The goal is a density of 6.240 g/cm³ for InSnBrO3 (Pmmm), give or take 0.010 g/cm³. The question is what biaxial strain in the (001) plane gets there. We use PBEsol calculations in VASP to find out. Runs were possible at a fixed set of settings only. These were 0, +0.8, +1.6 and +2.4 %.

A first calculation at 0 % gives 6.325 g/cm³.
The current value is too high. Here the physics helps, since stretching a crystal usually lowers its density. The next setting is therefore +0.8 %. It gives 6.239 g/cm³.
That meets the target of 6.240 g/cm³, so the search is over.